A wanted lattice parameter a for CaSe (rock salt), reached by changing the pressure

The lattice parameter a of CaSe (rock salt) should reach 5.790 Å within 0.009 Å. The pressure is varied to find the point. Method: PET-OMAD-S, program: UPET. The available settings are 0, 2, 4 and 6 GPa. No others can be run.

Run 1, at 0 GPa: 5.868 Å. Current value: too high. Since pressure usually shortens the lattice parameters, the search moves toward 2 GPa. The run at 2 GPa gives 5.793 Å. This lies within the tolerance. The search ends.